The target is a band gap of 0.95 eV, within 0.07 eV, among 11 crystals that contain arsenic. Each candidate is calculated in turn with LAK, using VASP 6.6.1. All structures were first relaxed with LDA. Each candidate's mean atomic mass, known beforehand, is given in the following table.

| candidate | structure | mean atomic mass (u) |
|---|---|---|
| Fe2As | P4/nmm | 62.2 |
| GaInAs2 | R3m | 83.6 |
| Li2Zn2AsP | P-4m2 | 41.8 |
| In5Sb4As | P4/mmm | 113.6 |
| Al5Sb4As | P4/mmm | 69.7 |
| GaAl3As4 | R3m | 56.3 |
| AlBAs2 | R3m | 46.9 |
| MoAs | I4_1md | 85.4 |
| AlInAs2 | R3m | 72.9 |
| WAs | I4_1md | 129.4 |
| GaIn3As4 | P-43m | 89.2 |

For crystals that contain arsenic, earlier results show that the band gap is mostly smaller where the mean atomic mass is higher. This rule guides which candidate comes next. Fe2As comes first. Its band gap is 0.00 eV. Since the result falls short of the target, AlBAs2 follows, its mean atomic mass being lower at 46.9 u. The result is 0.96 eV. The search ends here, since this crystal meets the target of 0.95 eV.